## Finding a given electronic permittivity among crystals of two elements

Which of 15 crystals of two elements has an electronic permittivity of 4.478, within 0.200? I calculated the electronic permittivity for one candidate at a time, using PBEsol in VASP 6.6.1. Earlier calculations already give the minimum direct gap of every candidate. They are listed below.

| candidate | minimum direct gap (eV) |
|---|---|
| KS (P6_3/mmc) | 1.56 |
| ScN (zinc blende) | 2.35 |
| ZrO2 (C2/m) | 4.62 |
| Ga2O3 (R-3) | 2.89 |
| CO2 (I-42d) | 7.99 |
| MgC2 (I4/mmm) | 3.31 |
| ZnS (NiAs type) | 1.75 |
| ThO2 (fluorite) | 4.51 |
| YbH2 (Pnma) | 3.74 |
| ZrO2 (P3_121) | 4.75 |
| SiO2 (P3_121) | 5.99 |
| Li3As (P6_3/mmc) | 1.80 |
| ZrO2 (P4_2/mnm) | 3.59 |
| Ge3C5 (P-43m) | 1.61 |
| SiO2 (P3_221) | 5.99 |

Earlier results for crystals of two elements point to a rule that holds for most of them: a larger minimum direct gap goes with a lower electronic permittivity. The candidates were picked on that basis. For Li3As, the first candidate, the result is 7.591. That is too high, so the next candidate has a larger minimum direct gap: ThO2, at 4.51 eV. It gives 4.879. A linear estimate through the last two results puts the minimum direct gap at about 4.91 eV. The nearest remaining crystal, ZrO2 (P3_121) at 4.75 eV, gives 2.857. Below the target. ZrO2 (C2/m) has a smaller minimum direct gap, 4.62 eV, and gives 4.345. So this crystal is the one that was wanted, and no further candidates need to be checked.